At which pressure does the mean nearest-neighbour distance of BaCaCu2O4 (Amm2) reach 2.0491 Å, within 0.0010 Å? We answer this with PBE calculations in VASP. Only a fixed set of settings can be used. These are 0, 2, 4 and 8 GPa.

Our first calculation is at 0 GPa. It yields 2.0585 Å.
From physics we know that pressure usually brings the atoms closer together. The current value is too high, so we move to 2 GPa. The result is 2.0537 Å.
By a straight line through the last two runs, the target lies near 3.9 GPa. The nearest setting is 4 GPa. It yields 2.0488 Å.
It is within the tolerance. So three runs were enough to reach the target.

Each run is shown below, in the order in which it was made.

| pressure (GPa) | mean nearest-neighbour distance (Å) |
|---|---|
| 0 | 2.0585 |
| 2 | 2.0537 |
| 4 | 2.0488 |